An ionisation energy of 5.267 eV, within 0.100 eV, is to be found among 14 films that contain strontium. Calculations with PBEsol in the unnamed code are carried out for one candidate at a time.

For each candidate, the mean nearest-neighbour distance has already been calculated. The values are given below.

```
candidate          crystal structure                     film  mean nearest-neighbour distance (Å)
Sr2TaGaO6(100)                  I4/m                   11.1 Å                                 2.03
SrZnO2(100)                     Pnma                   11.6 Å                                 2.04
SrN6(010)                       Fddd                   11.5 Å                                 1.38
SrPbF4(110)                        –   8 Å, Pb at the surface                                 2.40
SrAgBiSe3(010)                P2_1/m                   10.4 Å                                 2.72
Sr2MgSb2(010)                 Cmc2_1                    8.8 Å                                 3.00
SrCaCd4Sb4(010)                 C2/m                    9.4 Å                                 2.90
SrBiIO2(100)                    Cmcm                    5.9 Å                                 2.43
Ba6Sr5Pb4S15(100)                  –  11 Å, Pb at the surface                                 2.92
SrCaTe2(110)                  P4/mmm                   16.2 Å                                 3.18
SrCoGe2O6(001)                  C2/c                    5.3 Å                                 1.83
KSrCO3F(11-20)                 P-6m2                    5.2 Å                                 1.82
BaSrBiCl(110)                 P4/mmm                    6.6 Å                                 3.21
SrBiSbO6(11-20)                 P312                    5.4 Å                                 2.00
```

Among films that contain strontium, earlier results indicate that the ionisation energy is mostly lower where the mean nearest-neighbour distance is larger. The candidates are selected with this in mind.

A value of 5.045 eV results for SrZnO2(100), the first candidate. The value is too low. The next candidate is therefore SrCoGe2O6(001), whose mean nearest-neighbour distance is smaller, at 1.83 Å, and for which 4.815 eV is obtained. The result obtained for SrCoGe2O6(001) does not follow the expected trend and moves away from the target. Hence the mean nearest-neighbour distance is not all that counts, and additional candidates are calculated. Since the value falls short of the target, a candidate with a smaller mean nearest-neighbour distance is chosen, namely SrN6(010) (1.38 Å). The calculation yields 5.663 eV. A crystal with a larger mean nearest-neighbour distance is needed because the last value is too high. The choice falls on KSrCO3F(11-20) (mean nearest-neighbour distance 1.82 Å), which gives 5.308 eV. This crystal meets the target of 5.267 eV within the tolerance and is thus the one that was sought. The search required four runs.